The task is to find the share of Hf replaced by Zr at which Hf3WO8 (P-4m2) has a mean nearest-neighbour distance of 2.081 Å. A result within 0.001 Å counts. We use PBE in CP2K. The available settings are 0, 33.3, 66.7 and 100 %. No values in between can be computed here.

The first run is at 100 %. It gives 2.091 Å. We started at the extreme setting. The value was too high. So we can only move in one direction, and 66.7 % comes next. It gives 2.082 Å. This is within the tolerance, and the search ends. In total we made two runs.